Which of 10 crystals that contain gallium has a mean nearest-neighbour distance of 2.5131 Å, to within 0.0200 Å? To answer this, the mean nearest-neighbour distance is calculated for individual candidates in turn, using PBEsol in VASP 6.6.1. Each candidate is listed below together with its known mean atomic mass.

| candidate | structure | mean atomic mass (u) |
|---|---|---|
| AlGaNi6 | P4/mmm | 56.11 |
| AlGa5As2N4 | Cm | 48.46 |
| ZrHf5AlGaN2 | Cm | 110.84 |
| Ga2CoO4 | spinel | 37.48 |
| Ga3InSb2As2 | Pm | 89.67 |
| GaCl2 | Pnna | 46.87 |
| Al2GaF9 | P-3m1 | 24.56 |
| BaHfGa2O6 | I-42m | 55.13 |
| SrGaCO2 | P4/mmm | 40.27 |
| Ga3In3As4P2 | Pm | 76.27 |

Earlier results for crystals that contain gallium show that those with a higher mean atomic mass mostly have a larger mean nearest-neighbour distance. This guides the choice of the next candidate.

The initial candidate is AlGaNi6, which gives 2.4898 Å.

Since the result falls short of the target, the next candidate should have a higher mean atomic mass. This is Ga3In3As4P2 (76.27 u), which gives 2.4539 Å.

Contrary to the rule of thumb, the result for Ga3In3As4P2 is further from the target than before. This shows that the mean atomic mass is not all that matters, and the search goes on. With the result too low, a candidate with a higher mean atomic mass is selected, namely Ga3InSb2As2 at 89.67 u. It yields 2.5268 Å.

This is the crystal that was sought, and the search ends.